Worked example: finding the biaxial strain in the (11-20) plane at which InCo3SnS2 (R-3m) reaches a chosen density

In this exercise we ask at which biaxial strain in the (11-20) plane the density of InCo3SnS2 (R-3m) reaches 6.953 g/cm³, within 0.020 g/cm³. We answer it with rev-vdW-DF2 calculations in CP2K. Only the settings -1.5, 0, +1.5 and +3 % are open to us, so we work with these.

At 0 %, the first calculation gives 7.097 g/cm³. The current value is too high, and stretching a crystal usually lowers its density. Both together point to +3 % as the next setting. Running it gives 6.797 g/cm³. From the last two results, a straight line suggests about +1.4 %. So we try +1.5 %, the nearest available setting. The result is 6.948 g/cm³. The result falls within the tolerance, so the search is finished after three runs.